Finding the biaxial strain in the (001) plane at which CaF2 (fluorite) attains a chosen minimum direct gap

I sought the biaxial strain in the (001) plane at which the minimum direct gap of CaF2 (fluorite) reaches 7.911 eV within 0.030 eV, using r2SCAN calculations in Quantum ESPRESSO. The structures used here had been relaxed with PBE in advance. Calculations can be carried out only at the following settings: -1, 0, +1 and +2 %.

I began at 0 % and obtained 8.011 eV. The result is too high, but one point cannot show the direction of change, so I added a run at -1 %. This gave 8.058 eV.

From a linear estimate through the last two points, the target should lie at roughly +2.1 %. I chose +2 % as the nearest available setting, which gave 7.682 eV. Because the target lies between what I obtained at 0 % and at +2 %, the intermediate setting +1 % came next, giving 7.849 eV. For the adjacent settings 0 % and +1 %, the results enclose 7.911 eV but remain outside the tolerance. I found the closest agreement for +1 %, with 7.849 eV. Linear interpolation between 0 % and +1 % suggests that the target corresponds to about +0.6 %.